To find out which biaxial strain in the (0001) plane brought the volume per atom of Ga2SeS (P6_3mc) to 22.79 Å³ (within 0.02 Å³), I did a series of calculations in VASP 6.6.1 with r2SCAN+D4. I was limited to runs at -1.5, -1, -0.5 and 0 %, so no intermediate settings were tried.

Starting at 0 %, I got 23.12 Å³.

The result so far was too high, and stretching a crystal usually gives it more volume. That pointed to −1 % as the next setting, which gave 22.79 Å³. The result was within the tolerance, which ended the search after two runs.